We want to find the share of Mo replaced by Re at which Mo2SbS2 (P2_1/m) has a mean nearest-neighbour distance of 2.4249 Å, within 0.0030 Å. The runs are done with PBE in CP2K 2026.2. Keep in mind that calculations are available only at 0, 25, 50, 75 and 100 %, so the answer has to be one of these settings.

The calculation at 75 % comes out at 2.4365 Å. The value is above the target. With only one point we cannot yet tell the direction, so we try 100 %, which gives 2.4270 Å. The target is met within the tolerance, and the search is complete.